### Maximum zone-centre phonon frequency without LO shift of crystals of space group I4mm and selection of a candidate

For 11 crystals of space group I4mm, the task is to find one whose maximum zone-centre phonon frequency without LO shift equals 240 cm⁻¹ within 30 cm⁻¹, by calculating the maximum zone-centre phonon frequency without LO shift of single candidates in UPET with PET-OMAD-S.

The following values of volume per atom were taken from earlier calculations on the candidates.

```
candidate,volume per atom (Å³)
Hg4PbSe2S3,22.50
VWO5,16.44
HfTiNbC3,11.09
WSnS5,29.42
Cs2GeI5Br,39.07
Zn4PbSe2S3,20.06
YScBN3,11.64
HfTaNbC3,11.35
TaVSe5,35.87
SrMg2ZnIn,25.28
Cd4PbSe2S3,22.15
```

Earlier results for crystals of space group I4mm show that those with a larger volume per atom mostly have a lower maximum zone-centre phonon frequency without LO shift. This is used to guide the choice of candidates. Starting with Zn4PbSe2S3, a value of 301 cm⁻¹ was obtained. To bring the value down, the search moved to a larger volume per atom: Hg4PbSe2S3, with 22.50 Å³, gave 275 cm⁻¹. Joining the last two results by a straight line, the target corresponds to a volume per atom of approximately 25.78 Å³. The calculation for SrMg2ZnIn, the nearest remaining candidate at 25.28 Å³, gave 229 cm⁻¹. This crystal reproduces 240 cm⁻¹ within the tolerance and is therefore the one that was looked for.